This entry searches 8 crystals that contain selenium for one with a density of states near the Fermi level of 0.28 states/eV per atom, allowing 0.06 states/eV per atom. I calculate candidates in turn with RPBE, using Quantum ESPRESSO 7.5. The structures used here come from earlier relaxations with PBE. For all candidates the mean atomic mass is known in advance:

| candidate | structure | mean atomic mass (u) |
|---|---|---|
| FeSe | NiAs type | 67.41 |
| Cu2MoSnSe6 | R3 | 81.56 |
| FeSe | rock salt | 67.41 |
| TaNbSe3 | P2_1/m | 102.15 |
| SrRuSe3 | cubic perovskite | 85.12 |
| FeSe | wurtzite | 67.41 |
| CuSbSe2 | R3m | 85.81 |
| CrAuSe2 | P-3m1 | 101.73 |

Earlier results for crystals that contain selenium show that those with a higher mean atomic mass mostly have a lower density of states near the Fermi level. This guides the choice of the next candidate.

First candidate: FeSe (wurtzite), with a density of states near the Fermi level of 1.84 states/eV per atom. The result is above the target. I turn to a crystal with a higher mean atomic mass, CrAuSe2 (101.73 u), which gives 0.25 states/eV per atom. With this, the crystal that meets the target of 0.28 states/eV per atom is found, and the search ends.